## Finding the pressure that gives LiInPI (R3m) a chosen minimum direct gap

For LiInPI (R3m), the goal is a minimum direct gap of 0.97 eV, with a tolerance of 0.01 eV. The setting to vary is the pressure, and each run is a PBE+D3(BJ) calculation in CP2K. These calculations start from structures that had already been relaxed with PBEsol. The available runs cover 0, 0.5, 1 and 2 GPa and nothing in between.

The search opens at 0 GPa, where the result is 1.01 eV. The search began at one boundary of the settings, where the value proved too high. Moving to the only side left, it tries 1 GPa and finds 0.94 eV. Drawing a straight line through the last two points puts the target near 0.57 GPa. The closest setting we can use is 0.5 GPa, and it yields 0.97 eV. The value meets the target of 0.97 eV within the tolerance. The search is complete after three runs.